The task here is to find, among 12 crystals that contain zinc, a crystal whose band gap is 2.565 eV within 0.070 eV. Each candidate is calculated in turn with PBEsol in VASP.

The following table gives the mean nearest-neighbour distance for each candidate. All values come from earlier calculations.

| candidate | mean nearest-neighbour distance (Å) |
|---|---|
| Sr2ZnP2 (I4/mmm) | 2.513 |
| ZnGa2GeO6 (P-6m2) | 1.883 |
| Sc2ZnAuGe2 (Pmm2) | 2.603 |
| ZnCdHg4Te3Se3 (Cm) | 2.651 |
| ZnCd3Se4 (P3m1) | 2.563 |
| Zn8Se5S3 (R3m) | 2.375 |
| ZnAg7 (Pmm2) | 2.802 |
| VZn2AsO7 (Cm) | 1.766 |
| MgZn3CdSe5 (Imm2) | 2.481 |
| Zn4Se3S (P-6m2) | 2.372 |
| Mg3Zn4HgS8 (R3m) | 2.356 |
| ZnPb3Se4 (Pm-3m) | 2.973 |

We know from earlier results that, within crystals that contain zinc, a larger mean nearest-neighbour distance usually comes with a smaller band gap, and we let this guide the choice. The first candidate is Zn8Se5S3. Its band gap is 1.310 eV. We are below the target, so a crystal with a smaller mean nearest-neighbour distance comes next. For ZnGa2GeO6, with 1.883 Å, the value is 0.000 eV. For ZnGa2GeO6 the value has moved the wrong way, although the mean nearest-neighbour distance suggested otherwise. This is a reminder that the mean nearest-neighbour distance is only a rough guide, and the search continues. To raise the value, the next candidate is VZn2AsO7, with a smaller mean nearest-neighbour distance, namely 1.766 Å. Its result is 2.556 eV. The result agrees with the target within the tolerance, so the search ends with this crystal.